To identify a crystal with a transverse speed of sound of 3.96 km/s (tolerance 0.06 km/s) among 10 crystals that contain phosphorus, PBEsol calculations were run in the unnamed code for one candidate at a time. The search was guided by the known mean atomic mass of each candidate, given in the table below.

| candidate | mean atomic mass (u) |
|---|---|
| Al4Ga2Sb3P3 (Pm) | 59 |
| GaB5P6 (P31m) | 26 |
| Ga4SbAsP2 (I-42m) | 67 |
| Ga6PN5 (P31m) | 43 |
| In5AsP3N (Imm2) | 76 |
| Al3SbAsP (Cm) | 51 |
| CdSnAsP (R3m) | 84 |
| Ag2AsPN4 (I-4) | 47 |
| Ga4SbAs2P (P3m1) | 73 |
| GaIn6P7 (R3m) | 70 |

Candidates were selected using the trend found earlier for crystals that contain phosphorus: a higher mean atomic mass mostly came with a lower transverse speed of sound.

Starting with CdSnAsP, we obtained 2.02 km/s. The value was below the target. A crystal with a lower mean atomic mass, Al3SbAsP at 51 u, was calculated next and yielded 3.22 km/s. A linear estimate from the two most recent results put the target near a mean atomic mass of 31 u. The closest remaining candidate was GaB5P6, with 26 u, which yielded 6.19 km/s. The next candidate, Ag2AsPN4, was chosen for its higher mean atomic mass of 47 u, because the previous value was too high. It gave 3.02 km/s. The straight line through the previous two results reached the target at a mean atomic mass of about 41 u. Among those left, Ga6PN5 was nearest, at 43 u, and its result was 3.99 km/s. This crystal met the requirement, and the search ended after five runs.